For ScS (rock salt), which share of Sc replaced by Mn gives a mean nearest-neighbour distance of 2.578 Å, to within 0.002 Å? Calculations with PET-OMat-S, run in UPET, will tell us. Calculations are possible at 0, 25, 50 and 75 %, but not at any setting in between.

Starting at 50 %, we obtain 2.586 Å. That value is too high, but a single run does not show in which direction to move. A second run at 0 % gives 2.611 Å.

From a straight line through the two most recent points, the target lies near 66 %. At 75 %, the nearest available setting, the result is 2.577 Å. The run at 75 % gives 2.577 Å, close enough to 2.578 Å. The search is complete after three runs.